### Reaching a target lattice parameter a in WMo (R-3m) by varying the pressure

The question addressed by these PBE calculations in VASP 6.6.1 is at which pressure the lattice parameter a of WMo (R-3m) equals 2.966 Å, within a tolerance of 0.002 Å. Only the settings 0, 3, 6 and 9 GPa were available for the runs.

Starting from 0 GPa, the first result is 3.004 Å.

At this point the result is too high. It is known that pressure usually shortens the lattice parameters. This points the search toward 6 GPa, where the value is 2.977 Å.

From the last two runs, a linear estimate puts the target at about 8.4 GPa. The closest setting available is 9 GPa, and there the result is 2.965 Å.

The result lies within the tolerance, and the search is complete after three runs.